Calculations with PET-OMat-S in UPET are run on 13 crystals of space group P-3m1 that contain germanium, one after the other, until one has a transverse speed of sound of 2.792 km/s within 0.050 km/s.

The candidates and their known mean atomic mass are listed here.

| candidate | mean atomic mass (u) |
|---|---|
| LaCd2Ge2 | 101.80 |
| GaNi9Ge2 | 61.93 |
| Cr2Co2SiGe | 53.76 |
| Fe3Co4Ni2Ge3 | 61.55 |
| CrGeTe2 | 94.96 |
| LaMg2Ge2 | 66.56 |
| YAl2SiGe | 48.72 |
| AlCo2Ge2 | 58.02 |
| Ge2SnTe2Se | 99.69 |
| Ti3MoGe2 | 64.14 |
| Ta2NbGe3 | 112.12 |
| ZnNiGe2 | 67.33 |
| Cr6GeSn | 62.91 |

Earlier data on crystals of space group P-3m1 that contain germanium show a trend. A higher mean atomic mass mostly comes with a lower transverse speed of sound. The first candidate is ZnNiGe2. Its transverse speed of sound comes out at 2.140 km/s. The value is below the target, so we pick a lower mean atomic mass. Cr2Co2SiGe has 53.76 u and gives 2.808 km/s. This is the crystal sought. The search ends after two runs.